This page follows a search among 11 crystals that contain tin for a volume per atom of 29.368 Å³, within 0.700 Å³. Each candidate gets its own PBEsol calculation in VASP. We start from the mean atomic mass, already known for all candidates:

| candidate | structure | mean atomic mass (u) |
|---|---|---|
| HfSnSe2S2 | C2 | 87 |
| CuSnO3 | Pca2_1 | 46 |
| Sn3Te2Se | C2/m | 115 |
| CrSnO5 | Pm | 36 |
| CoAgAu2Sn4 | P2/m | 129 |
| Si7Sn | R3m | 39 |
| GeSn3O8 | P2 | 46 |
| In2CdSnSb4 | Cm | 118 |
| HfSnS4 | I-4 | 71 |
| TiAl3WSn | Fdd2 | 72 |
| SiSn | CsCl type | 73 |

We choose candidates using a trend from earlier results for crystals that contain tin: where the mean atomic mass is higher, the volume per atom is mostly larger.

Our first calculation, for HfSnS4, yields 27.656 Å³. Since the value is too low, we try SiSn, which has a higher mean atomic mass (73 u). It gives 20.575 Å³. For SiSn, the value goes the wrong way, which shows that the mean atomic mass is not all that counts. We need a higher result, so we take Sn3Te2Se, with a higher mean atomic mass of 115 u. The calculation gives 29.463 Å³. So this crystal is the one we look for, found after three runs.